Which of 14 crystals that contain gallium has a maximum zone-centre phonon frequency without LO shift of 827.90 cm⁻¹, within 20.00 cm⁻¹? We calculate the maximum zone-centre phonon frequency without LO shift with PBEsol in VASP, one candidate at a time.

The following table collects the mean nearest-neighbour distance of the candidates, as earlier calculations give it.

| candidate | structure | mean nearest-neighbour distance (Å) |
|---|---|---|
| Al3Ga | Cmmm | 2.836 |
| Al2GaAsP2 | Cm | 2.378 |
| AlGa2As2N | Imm2 | 2.215 |
| Al3Ga2N5 | R3m | 1.902 |
| ScGaBi2O6 | R-3 | 2.083 |
| Ga2SbAsN2 | P3m1 | 2.139 |
| AlGaIn2Sb4 | P-42m | 2.708 |
| GaAlSb2 | R-3m | 2.844 |
| Al3GaSb4 | I-42m | 2.659 |
| Ga2InCu | P4/mmm | 2.871 |
| Al2Ga2InAs5 | I-4m2 | 2.478 |
| GaInBi2O6 | P-6m2 | 2.092 |
| Ga2CdS4 | I-4 | 2.319 |
| Ga3SbAs2 | P3m1 | 2.479 |

Among crystals that contain gallium, a larger mean nearest-neighbour distance mostly goes with a lower maximum zone-centre phonon frequency without LO shift, as earlier results show. The search uses this to choose its candidates.

1. A first calculation for Ga2CdS4 yields 359.36 cm⁻¹.
2. Since the value is too low, we choose Al3Ga2N5, with a smaller mean nearest-neighbour distance of 1.902 Å. The calculation gives 824.93 cm⁻¹.

With this result, the search has found the crystal it needs.